## Finding a crystal with a wanted minimum direct gap among crystals of space group I-4

This search goes through 9 crystals of space group I-4 looking for a minimum direct gap of 2.07 eV within 0.20 eV. The minimum direct gap of each candidate comes from a separate PBE calculation in CP2K 2026.2. The structures used here were relaxed beforehand with PBEsol. To guide the choice, here is the known mean atomic mass of each candidate.

\begin{tabular}{lr}
\hline
candidate & mean atomic mass (u) \\
\hline
AlPO4 & 20 \\
BPO4 & 18 \\
Zn5Te4Se & 92 \\
SnC5N8 & 21 \\
BPS4 & 28 \\
NaLiIn2Se4 & 72 \\
LaScNb2O8 & 41 \\
AlBiO4 & 50 \\
BPSe4 & 60 \\
\hline
\end{tabular}

Among crystals of space group I-4, a higher mean atomic mass has mostly gone with a smaller minimum direct gap in earlier results, and the search uses this to choose candidates.

For BPSe4, the first candidate, we get 1.52 eV.

We need to go up, so we try AlBiO4, whose mean atomic mass of 50 u is lower. The calculation gives 2.17 eV.

This crystal meets the target within the tolerance. The search took two runs in total.